Target: a transverse speed of sound of 3.2 km/s within 0.1 km/s. Candidates: 13 crystals that contain niobium. Calculations: PET-MAD-S 1.6, UPET 0.3.1, one at a time. Already available for all candidates is the mean atomic mass:

| candidate | structure | mean atomic mass (u) |
|---|---|---|
| Nb6Si2CN3 | Amm2 | 55.6 |
| Ta4NbC5 | R-3m | 87.7 |
| NbMo2N3 | P6_3/mmc | 54.5 |
| TaNbC2 | Imm2 | 74.5 |
| Zr3Nb5Si8 | Pm | 60.2 |
| Nb2Mo2CN3 | P3m1 | 54.0 |
| TiNbAl6 | P4/mmm | 37.8 |
| TiTa2Nb3N6 | P3m1 | 64.4 |
| Ta2NbSiC4 | P3m1 | 66.4 |
| Hf3Nb5C8 | Amm2 | 68.5 |
| Nb7V | I4/mmm | 87.7 |
| ZrTi2Nb2N5 | R3m | 44.3 |
| NbCu | Cmcm | 78.2 |

In earlier results for crystals that contain niobium, the transverse speed of sound is mostly lower where the mean atomic mass is higher. This is used to select among the candidates.

Starting with TiTa2Nb3N6, the transverse speed of sound comes out as 4.7 km/s.

Since the last result is too high, the next candidate has a higher mean atomic mass: Ta4NbC5, at 87.7 u, giving 3.2 km/s.

The target is 3.2 km/s, and this crystal meets it. Total: two runs.